Using PET-MAD-S 1.6 in UPET, I look for the strain along [0001] under uniaxial stress at which VInC2 (P3m1) reaches a mean nearest-neighbour distance of 1.984 Å, within 0.001 Å. Runs are available at -2, -1, 0, +1 and +2 % and at no other settings.

At 0 %, the result is 1.987 Å.

Result so far: too high. It is known that stretching a crystal usually moves its atoms apart, which points to -2 %. That run gives 1.981 Å.

The linear estimate from the last two runs is about -1.0 %. I run the closest setting, -1 %, and get 1.984 Å.

That is within the tolerance, so the search ends here.